**Search for a target formation energy among crystals that contain molybdenum**

Which of 13 crystals that contain molybdenum has a formation energy of −0.7698 eV/atom, within 0.0600 eV/atom? The formation energy is calculated for one candidate at a time with r2SCAN in VASP 6.6.1.

For each candidate, the mean nearest-neighbour distance from earlier calculations is as follows.

| candidate | structure | mean nearest-neighbour distance (Å) |
|---|---|---|
| NbMoSi2 | R-3m | 2.514 |
| Cr5Mo3 | P4/mmm | 2.546 |
| HfMoO4 | P2_1 | 2.048 |
| RuMo2Si6 | P-3m1 | 2.458 |
| WMoC | Pca2_1 | 2.103 |
| Co2Cu3IrWMo | Pm | 2.487 |
| Zr3NbMo2N6 | Cm | 2.200 |
| Zr2TaMoC4 | C2/m | 2.250 |
| NbWMoSi6 | Imm2 | 2.612 |
| ZrMo2N3 | Immm | 2.149 |
| TaWMo2N4 | Pmm2 | 2.171 |
| VMoN2 | Pmm2 | 2.107 |
| AlWMo | I4mm | 2.687 |

The choice is guided by earlier results for crystals that contain molybdenum, in which the formation energy is mostly higher where the mean nearest-neighbour distance is larger.

Calculation begins with AlWMo, whose formation energy is −0.0831 eV/atom. The value is too high. NbMoSi2 is calculated next, because its mean nearest-neighbour distance of 2.514 Å is smaller. The result is 0.0261 eV/atom. With NbMoSi2 the result moved away from the target, so mean nearest-neighbour distance is an imperfect guide. To lower the result, Zr2TaMoC4, with a smaller mean nearest-neighbour distance of 2.250 Å, is calculated next: −0.7443 eV/atom. This crystal is therefore the one sought, and the search ends.